Which of these 14 crystals of three elements has a mean nearest-neighbour distance of 2.848 Å, within 0.040 Å? We calculate the mean nearest-neighbour distance with PBE+D4 in VASP, one candidate at a time.

We do know one thing in advance: the mean atomic mass of each candidate, listed below.

```
candidate,mean atomic mass (u)
Ba4Te3Se (Pm-3m),126.4
RbLi2Sb (Heusler),55.3
In8AsP7 (R3),75.6
CaCdI4 (P2/m),110.0
AlGa2As3 (Imm2),65.2
CdHgS2 (P3m1),94.3
NaAuO (Cmme),78.7
ZnCdSe2 (P-4m2),83.9
Ag3Br2Cl (P-3m1),86.5
CaIn2Si2 (P4mm),65.2
Ga3InS4 (P3m1),56.5
Mg3Cd3Sb4 (P-42m),89.7
AlIn2As3 (Imm2),80.2
GaB3As4 (P-43m),50.2
```

Earlier results for crystals of three elements suggest a trend: a higher mean atomic mass usually comes with a larger mean nearest-neighbour distance. The choice of candidates follows this trend.

For GaB3As4, our first candidate, the calculation gives 2.147 Å.

Since we are below the target, we move to a higher mean atomic mass. The candidate is Mg3Cd3Sb4 (89.7 u), and it gives 2.865 Å.

This crystal is the one we were looking for, since its result lies within the tolerance of the target.